At which strain along [0001] under uniaxial stress does the uniaxial stress of Ta2NbCo8Mo (P3m1) reach -4.35 GPa, within 0.40 GPa? We answer this with PET-OMat-S calculations in UPET. Calculations can be done at -1.6, -0.8, +0.8 and +1.6 % only.

First run: -0.8 %, giving -2.20 GPa.

The current result is too high. It is known that more stretching needs more tensile stress. This points to -1.6 %, which gives -4.55 GPa.

This lies within the tolerance. The search stops here, after two runs.